The task is to find which of 13 crystals of space group I-42m has a formation energy of -2.2971 eV/atom, within 0.1000 eV/atom. The formation energy is calculated for one candidate at a time with PBE in CP2K.

The following table gives the mean nearest-neighbour distance for each candidate, as obtained in earlier calculations.

| candidate | mean nearest-neighbour distance (Å) |
|---|---|
| Hf3TiO8 | 1.974 |
| ZrHf3O8 | 2.053 |
| FeCu2SnS4 | 2.331 |
| ZrTi3O8 | 1.909 |
| KTi2BiO6 | 2.103 |
| LaLuAl2O6 | 2.007 |
| GaCd2CuS4 | 2.398 |
| Zr2HfTiSe8 | 2.594 |
| NaTi2BiO6 | 2.076 |
| TiZnCu2Se4 | 2.449 |
| KLaZr2O6 | 2.216 |
| Hf3SnS8 | 2.507 |
| Zr2GeSnO8 | 1.974 |

In earlier results for crystals of space group I-42m, the formation energy has mostly been higher where the mean nearest-neighbour distance is larger, so the mean nearest-neighbour distance serves as a guide for picking candidates.

For the first candidate, Hf3SnS8, the calculation gives -1.1301 eV/atom. Too high, so we choose a smaller mean nearest-neighbour distance. The next candidate is FeCu2SnS4 (2.331 Å), which gives -0.3752 eV/atom. Against the rule of thumb, FeCu2SnS4 takes us further from the target. Clearly other factors matter besides the mean nearest-neighbour distance, so the search continues. Since the value is too high, we pick Hf3TiO8, whose mean nearest-neighbour distance is smaller at 1.974 Å. The calculation gives -3.4343 eV/atom. A linear estimate based on the last two results points to a mean nearest-neighbour distance of about 2.107 Å. The nearest candidate still available is KTi2BiO6, with 2.103 Å. It gives -2.3061 eV/atom. This is the crystal the search was looking for.